One at a time, 9 crystals that contain silver are calculated with r2SCAN in the unnamed plane-wave code until one reaches a product of resistivity and mean free path of 11.1 ×10⁻¹⁶ Ω m², within 0.1 ×10⁻¹⁶ Ω m².

Earlier calculations give the volume per atom of each candidate:

```
candidate	structure	volume per atom (Å³)
Nb3Ag	Cmmm	17.8
AgPt3	Cu3Au type	15.6
Al3Cu2Ag	P4/mmm	14.2
In3Ag2	P-3m1	22.9
Cu2AgIr	P4/mmm	13.5
TiAgIr2	P4/mmm	14.9
InCuAg2	I4/mmm	16.9
AgPt	R-3m	16.0
Ag3Pd	I4/mmm	16.6
```

The choice draws on earlier results for crystals that contain silver: there, a larger volume per atom usually comes with a larger product of resistivity and mean free path. The search starts with AgPt, which gives 8.8 ×10⁻¹⁶ Ω m². The value falls short of the target, which points to a larger volume per atom. In3Ag2, with 22.9 Å³, gives 11.1 ×10⁻¹⁶ Ω m². This crystal is the one sought, and the search ends.